# Search over strain along [010] under uniaxial stress for a target band gap in SnPbSeS (Pm)

The target is a band gap of 0.684 eV ± 0.002 eV for SnPbSeS (Pm). The strain along [010] under uniaxial stress is varied, and each setting is evaluated with TPSS in VASP 6.6.1. Prior to these calculations, the structures had been relaxed using rev-vdW-DF2. Runs can be carried out at -2.25, -1.5, -0.75 and 0 % and at no other settings.

The first run, at 0 %, gave 0.689 eV. The first run was made at the extreme end of the available settings, and its result was too high. Only settings on one side therefore remain, and -1.5 % was taken next. It gave 0.582 eV.

The target lies between the results at -1.5 % and 0 %, so -0.75 %, between the two, was tried next. It gave 0.683 eV. The target of 0.684 eV is thereby met within the tolerance, and the search was stopped. If exactly 0.684 eV is required, interpolation between the runs gives a setting of about -0.625 %.